Among 12 crystals of space group Cmmm, the search is for a crystal with a volume per atom of 22.91 Å³, allowing 0.50 Å³. Each candidate's volume per atom is computed in turn with PBE in the unnamed code.

For each candidate, the mean atomic mass is available in advance, as shown here.

```
candidate  mean atomic mass (u)
ScTa3F                      121
PdCl4                        50
Si5Te                        45
ZrB2                         38
GaIn                         92
HfBr                        129
B3As2                        36
CsH5                         23
Si3Ge                        39
HfMnN2                       65
TaBiTe4                     150
PtF2                         78
```

Earlier results for crystals of space group Cmmm show that those with a higher mean atomic mass mostly also have a larger volume per atom, and this guides the choice among the candidates.

The first calculation, for HfMnN2, yields 15.87 Å³.

With the value below the target, ScTa3F is chosen for its higher mean atomic mass of 121 u. Its result is 19.20 Å³.

The last result lies below the target, which points to a crystal with a higher mean atomic mass. TaBiTe4, at 150 u, produces 35.59 Å³.

Linear estimation gives a mean atomic mass of about 128 u for the target. Among the candidates left, HfBr lies nearest at 129 u, and its result is 22.77 Å³.

The result identifies this crystal as the one sought, which concludes the search.